This page tracks a search for the pressure that brings the minimum direct gap of MgO (rock salt) to 4.83 eV within 0.02 eV, with each run done in Quantum ESPRESSO at the PBE level. The calculations can only be carried out at 0, 1.5, 3 and 6 GPa, so the answer has to come from among these settings.

The search begins at 3 GPa, where the value is 4.66 eV.

Because the result is too low and the trend is not yet known, a second calculation follows at 1.5 GPa, with 4.57 eV.

Drawing a straight line through the last two results puts the target near 5.8 GPa, so we run at 6 GPa, the closest setting available, and get 4.83 eV.

With that, the result sits within the tolerance of the target, and the search closes after three runs.